**Adjustment of biaxial strain in the (0001) plane to reach a prescribed density for MgZn4Cd3O8 (P3m1)**

At which biaxial strain in the (0001) plane does the density of MgZn4Cd3O8 (P3m1) come to 5.43 g/cm³, within 0.01 g/cm³? This is answered by CHGNet 0.3.0 calculations carried out in the chgnet package. Calculations can be carried out only at 0, +0.75, +1.5 and +2.25 %.

Starting at 0 %, the result is 5.53 g/cm³. It is known that stretching a crystal usually lowers its density. With the current value too high, +0.75 % was therefore chosen next, and 5.50 g/cm³ was obtained. From a straight line through the last two results, the target is expected at about +2.50 %. The run at +2.25 %, the nearest possible, gives 5.43 g/cm³. The target of 5.43 g/cm³ is thus met within the tolerance, and the search is concluded after three runs.

The runs are summarised in the following table, in order of execution.

| strain (%) | density (g/cm³) |
|---|---|
| 0 | 5.53 |
| 0.75 | 5.50 |
| 2.25 | 5.43 |